Calculations with PBE in VASP are made for one candidate at a time to find which of 12 films that contain copper has an ionisation energy of 5.51 eV to within 0.10 eV.

Table of band gaps for all candidates, taken from earlier calculations:

```
candidate	crystal structure	film	band gap (eV)
SrCaCu2Sb2(11-20)	P-3m1	9.0 Å	0.4
LiCuH2(110)	I-42d	9.0 Å	1.6
Al2CuAgO4(11-20)	P-6m2	5.8 Å	1.1
AlCuS2(110)	I-42d	7.5 Å	1.8
AlGaCu2O4(11-20)	P-3m1	4.4 Å	0.8
CuCl(11-20)	wurtzite	5.7 Å	2.2
CuBS2(110)	I-42d	3.6 Å	2.1
BaCuP(11-20)	P6_3/mmc	6.3 Å	0.4
GaCuAsBr(11-20)	R3m	8.1 Å	1.3
Cu3Ag2BrCl4(11-20)	R3m	7.9 Å	1.2
CuAgGeSe3(010)	Cm	6.2 Å	0.6
NbCuO3(100)	C2/m	7.6 Å	1.5
```

Among films that contain copper, a larger band gap has mostly gone with a higher ionisation energy in earlier results, and the search uses this to choose the next candidate.

Starting with CuAgGeSe3(010), the calculated ionisation energy is 5.03 eV. Below target. The next candidate, AlGaCu2O4(11-20), has a larger band gap of 0.8 eV and returns 4.73 eV. The result for AlGaCu2O4(11-20) moved away from the target, against the rule of thumb. Band gap is therefore not the only factor. The search continues. Since the result is below target, GaCuAsBr(11-20) is chosen for its larger band gap of 1.3 eV. It gives 5.19 eV. A straight line through the two latest points meets the target near a band gap of 1.6 eV, so LiCuH2(110) (1.6 eV) is chosen. Result: 4.22 eV. Contrary to the guiding rule, LiCuH2(110) is further from the target. Other factors besides band gap are involved, and the search goes on. Since the result is below target, CuBS2(110) is chosen for its larger band gap of 2.1 eV. It gives 5.84 eV. Fitting a straight line to the last two results gives a band gap near 2.0 eV. AlCuS2(110), with 1.8 eV, is closest among those left and returns 5.52 eV. The search ends here with this crystal. Total: six runs.